# Finding a target effective hole mass among crystals of three elements

The question is which of 8 crystals of three elements comes within 0.030 mₑ of an effective hole mass of 0.216 mₑ. Calculations with LDA in FLEUR check one candidate at a time. All structures were relaxed with r2SCAN+rVV10 before these calculations.

Earlier calculations give the minimum direct gap of each candidate:

```
candidate  structure  minimum direct gap (eV)
Ge2OF2          C2/m                    3.222
MgSnS2        P4/nmm                    0.973
CdSnO2        P4/nmm                    1.229
Ge2Sb2S5       P-3m1                    0.405
Sc4GeTe7       P-3m1                    1.029
ZnSnO2          P4mm                    1.815
As2Te2Se        R-3m                    0.433
Ge2Bi2Se5      P-3m1                    0.335
```

The choice follows a trend seen in earlier results for crystals of three elements. Those with a larger minimum direct gap mostly have a larger effective hole mass. The first calculation treats MgSnS2 and yields 1.089 mₑ. The value is too high. Next comes Ge2Bi2Se5, with a smaller minimum direct gap of 0.335 eV, and it gives 0.230 mₑ. This crystal is the one the search looks for, and the search ends after two runs.